## Selecting among crystals of space group P3m1 that contain arsenic by transverse speed of sound

We search 14 crystals of space group P3m1 that contain arsenic for a transverse speed of sound of 1.83 km/s, allowing 0.07 km/s. One candidate at a time is calculated with PET-MAD-S 1.6 in UPET. Table: mean nearest-neighbour distance for each candidate, taken from earlier calculations.

```
candidate	mean nearest-neighbour distance (Å)
Al2InBAs4	2.353
In4SbAs2P	2.634
Ga3In3AsP5	2.436
GaB2SbAs2	2.146
Ga2In2SbAsP2	2.496
Al2Ga2SbAs3	2.483
B3AsPN	1.792
Al3AsPN	2.148
In3AsPN	2.371
Ga6SbAs3N2	2.220
Ga3AsPN	2.174
Al6SbAs3P2	2.441
ScAlAs2	2.501
Ga3As2N	2.204
```

Earlier results hold a useful trend for crystals of space group P3m1 that contain arsenic. Their transverse speeds of sound mostly fall as their mean nearest-neighbour distances rise, so a larger mean nearest-neighbour distance points to a lower transverse speed of sound, and this guides the choice.

First comes In3AsPN, whose transverse speed of sound is 2.34 km/s.

The value exceeds the target. A crystal with a larger mean nearest-neighbour distance is next, ScAlAs2 with 2.501 Å, and it gives 1.84 km/s.

The match is within the tolerance, so the search over crystals is complete.